Which of these 10 crystals that contain scandium has a density of states near the Fermi level of 0.42 states/eV per atom, within 0.03 states/eV per atom? To find out, I calculate the density of states near the Fermi level for one candidate at a time with rVV10 in VASP.

Earlier calculations give the mean nearest-neighbour distance for every candidate, as follows:

```
candidate,mean nearest-neighbour distance (Å)
ScPt (CsCl type),2.8790
ScGaGe2Te5 (P3m1),2.8739
Sc2GeTe4 (R3m),2.8846
ScCu (CsCl type),2.8269
LuMg6Sc (P-6m2),3.1644
ScBN2 (P-6m2),1.8463
ScBN2 (C2/m),1.6561
ScAuO2 (P4/mmm),2.2041
ScVBr6 (P-31m),2.5862
MgSc (CsCl type),3.0992
```

Earlier results for crystals that contain scandium show that those with a larger mean nearest-neighbour distance mostly have a higher density of states near the Fermi level, so I used that to guide the choice. The first candidate was ScPt, with a density of states near the Fermi level of 0.66 states/eV per atom. Since the result is above the target, I moved to a smaller mean nearest-neighbour distance and took ScVBr6 (2.5862 Å), which gave 0.73 states/eV per atom. Here the rule of thumb failed: ScVBr6 moved the result away from the target. Other things besides the mean nearest-neighbour distance play a part, and the search went on. Since the result is above the target, I moved to a smaller mean nearest-neighbour distance and took ScAuO2 (2.2041 Å), which gave 0.61 states/eV per atom. Too high, so the search moved to a smaller mean nearest-neighbour distance. The next candidate, ScBN2 (P-6m2) with 1.8463 Å, gave 0.43 states/eV per atom. That matches the target of 0.42 states/eV per atom within the tolerance, so this is the crystal I was looking for. It took four runs to find it.